The goal is a crystal with a formation energy of -0.788 eV/atom, within 0.100 eV/atom, from a pool of 12 crystals that contain barium. Calculations with MACE-MPA-0, run in MACE, check the candidates one by one.

Each candidate's volume per atom has been calculated before. The values are as follows.

```
candidate	structure	volume per atom (Å³)
BaZnO2	P3_121	17.64
Ba3SrNb2O9	P-3m1	16.42
BaSrHfSnO6	P4/nmm	14.38
BaSrHfTiO6	F-43m	13.58
Ba2LaNbO6	Amm2	18.38
Ba2LaCu2BiO7	Pmm2	15.68
BaZr2PbO6	Pmm2	15.35
BaSrSb	Imm2	40.68
BaCa3Pd2O6	C2	15.01
BaPtGe	P-6m2	27.26
Ba2BiSbO6	R-3	16.32
Ba3ZrTi2O9	Pmm2	14.18
```

A pattern from earlier results for crystals that contain barium helps here: those whose volume per atom is larger mostly have a formation energy that is higher.

For Ba2LaCu2BiO7, the first candidate, the result is -2.046 eV/atom. The value falls short, which calls for a larger volume per atom. Next comes Ba2LaNbO6, with 18.38 Å³, and it yields -3.034 eV/atom. With Ba2LaNbO6, the result drifts away from the target instead of toward it, so factors besides volume per atom play a part. The search moves on. Since the result is too low, the search turns to BaSrSb, whose volume per atom is larger at 40.68 Å³. Its result is -0.836 eV/atom. The value lies within the tolerance, which makes this crystal the answer to the search.